# Finding a match in elastic constant C44 among crystals of the Cu3Au type

I wanted one of 13 crystals of the Cu3Au type with an elastic constant C44 of 57 GPa, within 4 GPa. The candidates were calculated one by one with r2SCAN in VASP.

Earlier calculations give the following mean nearest-neighbour distance for the candidates:

```
candidate  mean nearest-neighbour distance (Å)
TaIr3                                    2.761
HfAl3                                    2.870
TiPd3                                    2.755
TaHg3                                    3.044
TiAl3                                    2.796
La3Sn                                    3.569
YTl3                                     3.348
LaGe3                                    3.139
Pt3Ge                                    2.783
CaIn3                                    3.316
La3Al                                    3.527
Cu3Pt                                    2.608
ZrAl3                                    2.887
```

Among crystals of the Cu3Au type, the earlier data show mean nearest-neighbour distance and elastic constant C44 mostly moving in opposite directions: a larger mean nearest-neighbour distance usually means a lower elastic constant C44. The choice of candidates follows that. The first candidate is TiPd3, and its elastic constant C44 comes out at 118 GPa. Since the result is above the target, I picked a crystal with a larger mean nearest-neighbour distance, TaHg3 with 3.044 Å, and got 54 GPa. This crystal fits 57 GPa, which means the search is over after two runs.